**Finding the share of As replaced by P at which Al3AgAs2Te2 (P-4m2) reaches a given band gap**

At which share of As replaced by P does Al3AgAs2Te2 (P-4m2) have a band gap of 0.73 eV, within 0.02 eV? The calculations below, done with PBEsol in the unnamed plane-wave code, answer this. Settings other than 0, 25, 50, 75 and 100 % cannot be run.

Run one, at 25 %: 0.69 eV. Too low. One point does not tell which way to move, so the next run is at 75 % and gives 0.53 eV. The last step increased the distance to the target. At 0 %, on the other side, the result is 0.80 eV. No setting reaches the target of 0.73 eV within the tolerance. The target lies between the results for 0 % and 25 %, which are neighbouring settings, but neither result is close enough. The closest is 25 %, at 0.69 eV. A straight line between the two results reaches 0.73 eV at about 16 %.